The aim here is to find the pressure that gives Ta2O5 (C2/c) a band gap of 3.330 eV within 0.008 eV. All calculations were done with PBEsol in CP2K. I took the geometries from a prior relaxation with r2SCAN. Only 0, 3, 6 and 9 GPa can be used as settings.

Starting at 0 GPa, I obtain 3.210 eV. The value from the first run, taken at an end of the range, was too low. The settings left to try all lie on the same side of it. Of these, 6 GPa is next, with a result of 3.331 eV. This is within the tolerance of the target, so I stopped the search here.